Among 10 crystals of two elements, I searched for one whose minimum direct gap equals 1.469 eV to within 0.200 eV, using rSCAN calculations in VASP, one candidate at a time. All calculations used structures that had previously been relaxed with PBEsol.

The following table lists the mean atomic mass of each candidate, which was known before the search.

```
candidate  structure  mean atomic mass (u)
Al2O3            R3m                 20.39
GeC             Pnnm                 42.32
AlSb            Pa-3                 74.37
TiO2            Pbca                 26.62
LaCl3         P6_3/m                 61.31
AgSb2         P2_1/c                117.13
HfO2        fluorite                 70.16
Si5Sn           P3m1                 43.19
AgCl        wurtzite                 71.66
Sc2O3           R-3c                 27.58
```

Among crystals of two elements, a higher mean atomic mass has mostly gone with a smaller minimum direct gap in earlier results, and I chose candidates accordingly.

The first candidate is HfO2, whose minimum direct gap comes out as 4.376 eV.

The value is above the target. Moving to a higher mean atomic mass, I calculated AlSb, whose mean atomic mass is 74.37 u, and found 0.304 eV.

The value is below the target. Moving to a lower mean atomic mass, I calculated AgCl, whose mean atomic mass is 71.66 u, and found 1.531 eV.

This crystal is therefore the one I was looking for.